Calculations with PBEsol in VASP are used to find which of 13 crystals that contain indium has an estimated Vickers hardness of 3.8 GPa, within 0.3 GPa. They are made for one candidate at a time. For each candidate, the formation energy is already known from previous calculations, and the table below gathers them.

| candidate | structure | formation energy (eV/atom) |
|---|---|---|
| GaIn3SbP3 | Pm | −0.1419 |
| AlIn2AsN2 | I-4m2 | −0.2814 |
| AlIn2Sb2As | I-4m2 | −0.1148 |
| AlIn4As5 | I-4m2 | −0.2324 |
| AlIn3N4 | P3m1 | −0.3172 |
| Al2In3As3P2 | Cm | −0.3034 |
| Ga4InN5 | I-4 | −0.4827 |
| Al2In2SbAsP2 | Pmm2 | −0.2508 |
| GaIn4As5 | I-4 | −0.2153 |
| GaInN2 | R3m | −0.2453 |
| In3SbP2 | I-4m2 | −0.1138 |
| In4AsPN2 | P-42m | 0.0635 |
| In2BP3 | I-4m2 | 0.0588 |

Among crystals that contain indium, a higher formation energy has mostly gone together with a lower estimated Vickers hardness in earlier results, and the search makes use of this.

The first candidate is GaIn4As5, whose estimated Vickers hardness comes out as 4.3 GPa. To bring the value down, we move to a higher formation energy and take GaIn3SbP3, at −0.1419 eV/atom. The calculation gives 4.5 GPa. With GaIn3SbP3 the value moved the wrong way. The formation energy guides the search, but it does not decide everything, and we carry on. Since the value is too high, the next candidate is In3SbP2, with a higher formation energy of −0.1138 eV/atom. Its result is 4.0 GPa. With this, the crystal that matches the target of 3.8 GPa has been found.